The question here is which biaxial strain in the (001) plane brings the mean nearest-neighbour distance of VWSi2Ge2 (P4/mmm) to 2.5719 Å, with a tolerance of 0.0020 Å. The runs were done with SevenNet-0 in SevenNet. The set of possible settings is limited to -2, -1, 0, +1 and +2 %.

The first run, at 0 %, gives 2.5633 Å. Too low so far, and with one point the direction is unknown. The run at +2 % gives 2.5451 Å. A straight line through the two latest results hits the target at about -0.9 %. The closest setting is -1 %, with a result of 2.5721 Å. This meets the target of 2.5719 Å within the tolerance, so no further runs are needed. In total the search took three runs.